Which of 9 films that contain calcium has a density of states near the Fermi level of 0.23 states/eV per atom, within 0.02 states/eV per atom? The density of states near the Fermi level is calculated with PBE in VASP, one candidate at a time.

Earlier calculations give the mean nearest-neighbour distance of each candidate:

```
candidate       crystal structure                    film  mean nearest-neighbour distance (Å)
CaSi(001)                    Cmcm                   7.8 Å                                2.749
Ca6MgAu(100)                 C2/m                  17.7 Å                                3.052
CaAg(100)                    Cmcm                   6.1 Å                                3.011
SrCaMg2(11-20)                  –  7 Å, Sr at the surface                                3.326
CaC2(001)                    Cmcm                  11.9 Å                                1.761
CaTiBePb2(100)             P4/nmm                   9.0 Å                                2.675
CaMnSi(100)                P4/nmm                   3.9 Å                                2.558
BaCa2Si3(100)                   –  8 Å, Ca at the surface                                2.824
CaMg3Cd2(110)                   –  8 Å, Ca at the surface                                2.967
```

Earlier results for films that contain calcium show that those with a larger mean nearest-neighbour distance mostly have a higher density of states near the Fermi level. This guides the choice of the next candidate. First comes CaSi(001), whose density of states near the Fermi level is 0.50 states/eV per atom. This is too high, so the next candidate has a smaller mean nearest-neighbour distance: CaMnSi(100), at 2.558 Å. It gives 0.86 states/eV per atom. The step to CaMnSi(100) went the wrong way, contrary to the rule of thumb. The mean nearest-neighbour distance is only part of the picture. As the result exceeds the target, the next candidate has a smaller mean nearest-neighbour distance. CaC2(001) (1.761 Å) yields 0.23 states/eV per atom. The match is within the tolerance, so the search over crystals is complete.